The band gap of LaYAl2O6 (I-42m) is calculated at several values of strain along [001] under uniaxial stress with PBEsol in GPAW, until it reaches 3.56 eV to within 0.01 eV. Results can only be obtained for -1, -0.5, 0, +0.5 and +1 %.

The initial calculation, at 0 %, returns 3.61 eV.

As the result is too high and the direction is not yet known, a further run is made at +1 %. This gives 3.52 eV.

The last two runs, joined by a straight line, reach the target at approximately +0.56 %. The next run is therefore at +0.5 %, which gives 3.56 eV.

This meets the target within the tolerance, so the search is complete after three runs.